Target: a lattice parameter c of 12.00 Å for Ge3C (P3m1), tolerance 0.01 Å. Variable: pressure. Calculations: LDA in GPAW 26.7.0. Calculations can be carried out for 0, 4, 8 and 12 GPa only, and at no other setting.

The first run, at 8 GPa, gives 11.84 Å. Status: too low. Because pressure usually shortens the lattice parameters, the search moves to 4 GPa, which yields 11.90 Å.

From a straight line through the two latest results, the target falls at roughly -2.7 GPa. The closest available setting is 0 GPa. It yields 12.00 Å. The result meets the target of 12.00 Å within tolerance. The search ends after three runs.